### Screening crystals that contain strontium by formation energy

Which of 16 crystals that contain strontium has a formation energy of −0.532 eV/atom, within 0.100 eV/atom? We calculate the formation energy with PBEsol in VASP 6.6.1, one candidate after another.

We start from the known mean atomic mass of the candidates, listed below.

| candidate | mean atomic mass (u) |
|---|---|
| BaSrNiMoO6 (F-43m) | 48 |
| Sr3Mn2O7 (I4/mmm) | 40 |
| Sr2ScNbO6 (P4/mmm) | 41 |
| Sr2NiWO6 (Fm-3m) | 51 |
| SrCaZr2O6 (Cmmm) | 41 |
| SrTi2PbS6 (P4/mmm) | 58 |
| BaSrGa10 (P6/mmm) | 77 |
| Sr2AuN (Cmcm) | 97 |
| Sr3LiSbO6 (R-3c) | 44 |
| BaSrAl8 (Cmmm) | 44 |
| Sr3TaIn3Si2O14 (P321) | 46 |
| BaSrTiPbO6 (F-43m) | 58 |
| SrRu2SnO6 (Fm-3m) | 50 |
| Sr2Zr3SnO9 (P4/mmm) | 47 |
| Ba3SrSn4O12 (Pmm2) | 58 |
| SrInSn (Pnma) | 107 |

Earlier results establish a rule that holds for crystals that contain strontium: the mean atomic mass and the formation energy mostly rise together. This rule steers the search.

The first candidate is Sr2ScNbO6, and its formation energy comes out as −3.186 eV/atom.

This is too low, so we turn to a crystal with a higher mean atomic mass: Sr2AuN, with 97 u, which gives −0.664 eV/atom.

A linear estimate from the last two results places the target near a mean atomic mass of 100 u. The nearest remaining candidate is SrInSn (107 u), which yields −0.548 eV/atom.

The result matches the target within the tolerance, which identifies this crystal as the one sought.